Calculations with PBEsol in VASP 6.6.1 were used to establish at which pressure the density of YGa2InN4 (Pmmm) comes to 7.03 g/cm³, with a tolerance of 0.03 g/cm³. Only the settings 0, 5, 10 and 15 GPa can be used for the runs.

An initial calculation at 5 GPa resulted in 7.23 g/cm³. Because pressure raises the density, a result that is too high indicates on which side the next setting lies. 0 GPa was therefore run, giving 7.04 g/cm³. This is within the tolerance of the target, and the search was ended after two runs.